Among 10 crystals of space group P6_3/mmc, the aim is to find a crystal with a maximum zone-centre phonon frequency without LO shift of 253 cm⁻¹, within 20 cm⁻¹. The calculations use PBEsol in the unnamed plane-wave code and treat one candidate at a time. The following table lists the volume per atom of each candidate, taken from earlier calculations.

| candidate | volume per atom (Å³) |
|---|---|
| ZnWN2 | 9.7 |
| AlAuS2 | 19.1 |
| BaSnS3 | 25.1 |
| CdCuP | 16.5 |
| Li2AuP | 15.0 |
| Al11InO17 | 10.8 |
| RbTlTe2 | 36.3 |
| RbAuTe2 | 32.3 |
| Ba2Mn2As2O | 23.0 |
| AlCuS2 | 18.2 |

Since earlier results for crystals of space group P6_3/mmc show that those with a larger volume per atom mostly have a lower maximum zone-centre phonon frequency without LO shift, the volume per atom of each candidate offered a guide to where its maximum zone-centre phonon frequency without LO shift would lie. For the first candidate, RbAuTe2, the calculated maximum zone-centre phonon frequency without LO shift is 129 cm⁻¹. With the value too low, a candidate with a smaller volume per atom follows. Ba2Mn2As2O, whose volume per atom is 23.0 Å³, gives 394 cm⁻¹. A straight line through the last two results puts the target at a volume per atom of about 27.9 Å³. Of the candidates left, BaSnS3 comes nearest (25.1 Å³), and it gives 342 cm⁻¹. For reference, the volume per atom sought lies in the interval from 25.1 Å³ to 32.3 Å³, as follows from the results so far and the rule used to choose candidates. The untried candidates all lie outside this interval. The search therefore closes without a match, and the closest computed value is 342 cm⁻¹, for BaSnS3.